### Finding the pressure that gives LaCoO3 (cubic perovskite) a chosen volume per atom

Using PBEsol in VASP, we look for the pressure that brings the volume per atom of LaCoO3 (cubic perovskite) to 10.49 Å³, within 0.01 Å³. The runs are restricted to 0, 1.5, 3 and 6 GPa. No other settings can be used.

We start at 0 GPa, which gives 10.78 Å³. As pressure lowers the volume per atom, and the result so far is too high, 1.5 GPa is tried next. It yields 10.70 Å³.

The linear estimate based on the last two results is about 5.4 GPa, so the next run is at 6 GPa, the nearest available setting. It gives 10.50 Å³. This meets the target of 10.49 Å³ within the tolerance, so no further runs are needed.